Which of the 9 crystals that contain tungsten has a minimum direct gap of 2.02 eV? A result within 0.02 eV is accepted, and the minimum direct gap is obtained for each candidate separately from G0W0@PBE calculations in VASP. The calculations were performed on structures previously relaxed with r2SCAN+rVV10.

The search is guided by the mean atomic mass, which is known for each candidate and given in the table below.

| candidate | mean atomic mass (u) |
|---|---|
| W2TeS3 (P3m1) | 98.58 |
| WMo3S8 (Pmm2) | 60.68 |
| W4TeSe3S4 (Pm) | 102.34 |
| W2Te2SeS (P3m1) | 122.32 |
| WTeSe (P6_3mc) | 130.14 |
| W4Te7Se (Pm) | 142.29 |
| WMoTeSe3 (Cm) | 107.38 |
| WCl6 (Im-3m) | 56.65 |
| WMo3Se8 (Pmm2) | 91.95 |

For crystals that contain tungsten, earlier results indicate that the minimum direct gap is mostly smaller where the mean atomic mass is higher. This trend is used in choosing the next candidate.

The search is begun with WMoTeSe3, for which 1.53 eV is obtained. As the result is too low, WMo3Se8 is taken next, its mean atomic mass of 91.95 u being lower. The calculation gives 1.59 eV. This is too low, so a crystal with a lower mean atomic mass is taken next: WMo3S8, whose mean atomic mass is 60.68 u. It gives 2.01 eV. The search is concluded here, as this crystal gives the required value.